revPBE calculations in GPAW are used to find the number of layers that gives GeSe (Pnma) an electron affinity of 3.55 eV. A result within 0.02 eV counts as a match. Before these calculations, each structure had been relaxed with rev-vdW-DF2. Only 1, 2, 3 and 4 layers can be used as settings.

At 2 layers, the first result is 3.37 eV.
The value is below the target. A second run at 3 layers is needed to find the direction. It gives 3.47 eV.
Still short of the target, though the last step helped. The search goes on to 4 layers. There the value is 3.55 eV.
That is within the allowed distance from 3.55 eV. The search is complete.

The complete set of runs is tabulated here in sequence.

<table>
<tr><th>layers</th><th>electron affinity (eV)</th></tr>
<tr><td>2</td><td>3.37</td></tr>
<tr><td>3</td><td>3.47</td></tr>
<tr><td>4</td><td>3.55</td></tr>
</table>